The pressure is sought at which the lattice parameter c of Cu3Ag3Sn2 (R3m) reaches 22.049 Å, within 0.020 Å. This is answered by calculations with PET-OMat-S in UPET 0.3.1. Runs are possible only at 0, 1.5, 3, 4.5 and 6 GPa.

The first run is made at 0 GPa. It gives 22.487 Å. The present value is too high. The side to search is set by a known relation: pressure usually shortens the lattice parameters. Accordingly 1.5 GPa is used. It yields 22.365 Å. By a linear estimate, about 5.4 GPa is needed. This is rounded to 6 GPa. There, 22.053 Å is obtained. The target of 22.049 Å is therefore reached within the tolerance. The search stops here.

The table below lists each run from the text above. The order is that in which the runs were made.

| pressure (GPa) | c (Å) |
|---|---|
| 0 | 22.487 |
| 1.5 | 22.365 |
| 6 | 22.053 |